The goal is a maximum zone-centre phonon frequency without LO shift of 169 cm⁻¹, within 7 cm⁻¹. The candidates are 10 crystals of space group R-3m. We calculate them one after the other with EAM, using LAMMPS 22 Jul 2025. For every candidate, the mean atomic mass is known in advance. Here it is.

| candidate | mean atomic mass (u) |
|---|---|
| CoAg3 | 95.64 |
| Co2NiPd | 70.74 |
| Al4Cu | 34.29 |
| Zr2FeNi3 | 69.06 |
| CoCu | 61.24 |
| Cu6Au | 82.61 |
| Co3AgW2 | 108.72 |
| ZrTa | 136.09 |
| FeCo2Pt4 | 136.29 |
| CoPd6Pt | 111.57 |

Earlier results for crystals of space group R-3m show a pattern. Those with a higher mean atomic mass mostly have a lower maximum zone-centre phonon frequency without LO shift. This guides our choice.

The search begins with CoPd6Pt, which gives 195 cm⁻¹.

The result is too high. Next comes a crystal with a higher mean atomic mass. We take ZrTa (136.09 u) and get 165 cm⁻¹.

The search ends here, after two runs. This is the crystal we looked for.